For WO3 (ReO3 type), the share of O replaced by S is sought that gives a mean nearest-neighbour distance of 2.3176 Å, with a tolerance of 0.0200 Å. All runs use PBEsol in Quantum ESPRESSO 7.5. Only the settings 0, 33.3, 66.7, 83.3 and 100 % are available for the calculations.

The first run is made at 66.7 % and gives 2.1125 Å. Below target, direction unknown. Second run at 0 %: 1.9039 Å.

Wrong direction. A run on the opposite side, at 83.3 %, returns 2.1689 Å. Not far enough yet. The next setting, 100 %, lies further in the same direction and returns 2.3193 Å. The result agrees with the target of 2.3176 Å to within the tolerance, so the search is complete after four runs.